# Target band gap among crystals that contain tellurium

Candidates are taken from 14 crystals that contain tellurium and calculated one by one with PySCF 2.15.1 at the PW91 level, until one has a band gap within 0.1 eV of 0.8 eV. Structure relaxation was carried out with PBEsol prior to the calculations reported here. The following table lists the known mean atomic mass of each candidate.

\begin{tabular}{lrr}
\hline
candidate & structure & mean atomic mass (u) \\
\hline
CdHgTeS & R3m & 118.16 \\
Zn6TeSeS4 & R3 & 60.59 \\
PtTe & R-3m & 161.34 \\
ZnCdTe2 & P3m1 & 108.25 \\
Cd4Te2SeS & Pm & 101.98 \\
HgTe & zinc blende & 164.09 \\
TeO2 & P2\_12\_12\_1 & 53.20 \\
GaCuTe2 & I-42d & 97.12 \\
CaTe & rock salt & 83.84 \\
Na2Te & antifluorite & 57.86 \\
MnTe & NiAs type & 91.27 \\
ScCoTe & half-Heusler & 77.16 \\
GeSb2Te3Se & Imm2 & 111.13 \\
GeSnTeSe & R3m & 99.48 \\
\hline
\end{tabular}

Trend used for selection, valid for crystals that contain tellurium: a higher mean atomic mass usually goes with a smaller band gap, according to earlier results.

ScCoTe is calculated first. Result: 1.0 eV. This is too high, so a crystal with a higher mean atomic mass is next: CaTe, with 83.84 u. It gives 1.4 eV. For CaTe, the deviation from the target increased despite the trend in mean atomic mass. The rule of thumb does not hold in every case. Since the value is above the target, ZnCdTe2 is chosen for its higher mean atomic mass (108.25 u). Result: 0.8 eV. This crystal fits the search, which ends after three runs.